At which biaxial strain in the (100) plane does the Fermi velocity of MoB (Cmcm) reach 5.90 ×10⁵ m/s, within 0.01 ×10⁵ m/s? We answer this with PBEsol calculations in the unnamed code. The choice is limited to 0, +1.2, +2.4 and +3.6 %. A run at a setting in between is not possible.

The first run, at +1.2 %, gives 5.88 ×10⁵ m/s.

The result is too low, and one run cannot tell us which way to move. At +2.4 % we get 5.79 ×10⁵ m/s.

The direction was wrong. We turn around and try 0 %. It gives 5.90 ×10⁵ m/s.

This meets the target. The search is over after three runs.